Here we search 10 films that contain phosphorus for an electron affinity of 2.651 eV. The tolerance is 0.080 eV. We calculate one candidate after the other with LDA in SIESTA. Before these calculations, the structures had been relaxed with PBE.

Earlier calculations give the band gap of each candidate. Here they are.

```
candidate          crystal structure                    film  band gap (eV)
Ga5As4P(11-20)                   R3m                   4.0 Å          1.633
Al2GaAsP2(11-20)                P3m1                   5.9 Å          0.383
Li2InCuP2(001)                     –  7 Å, Li at the surface          0.630
Al2PN(11-20)                    P3m1                   5.2 Å          1.298
Ga5SbAs2P2(11-20)                R3m                   8.1 Å          0.979
Li2Zn2AsP(11-20)                 R3m                   4.1 Å          1.733
GaP(0001)                       R-3m                   6.4 Å          1.605
Ga2In3AsP4(11-20)                R3m                   6.2 Å          0.583
AlGaTlP3(010)                   Imm2                   6.0 Å          0.324
Ga3SbAsP(11-20)                 P3m1                   8.2 Å          0.940
```

Earlier results give us a rule of thumb for films that contain phosphorus. When the band gap is larger, the electron affinity is mostly smaller. This guides which candidate we try. Our first calculation is for Ga5SbAs2P2(11-20). It gives 4.113 eV. The result is too high. We move to a larger band gap and take Li2Zn2AsP(11-20) (1.733 eV). It gives 2.634 eV. It meets the target within the tolerance. We have found our crystal.